**Search over biaxial strain in the (0001) plane for a chosen volume per atom in TaN (P-62m)**

Runs with PBEsol in VASP are used to find the biaxial strain in the (0001) plane at which TaN (P-62m) has a volume per atom of 11.8 Å³, to within 0.1 Å³. Calculations are available only at the following settings: 0, +1, +2 and +3 %.

The first run, at 0 %, gives 11.2 Å³.
Because stretching a crystal usually gives it more volume, a value that is too low points the search towards +2 %, where the result is 11.6 Å³.
The last two runs, joined by a straight line, point to about +3.0 %. The nearest setting that can be used is +3 %, giving 11.8 Å³.
The result agrees with the target of 11.8 Å³ within the tolerance, so the search stops here.